**Finding the shear strain between [001] and [010] that gives Si10GeSn (Cm) a target band gap**

The task is to find the shear strain between [001] and [010] at which the band gap of Si10GeSn (Cm) reaches 0.24 eV, within 0.01 eV. Each run is a PBEsol calculation in CP2K 2026.2. Before these calculations, all structures had been relaxed with PBE. Runs are available only at the following settings: 0, +0.75, +1.5 and +2.25 %.

The search starts at +0.75 %, where the result is 0.27 eV. With one result too high and no direction known, the next run goes to 0 %. It gives 0.29 eV.

Wrong direction, so the next run is placed at +1.5 %, on the other side, with the result 0.24 eV. With this result inside the tolerance, the workflow finishes after three runs.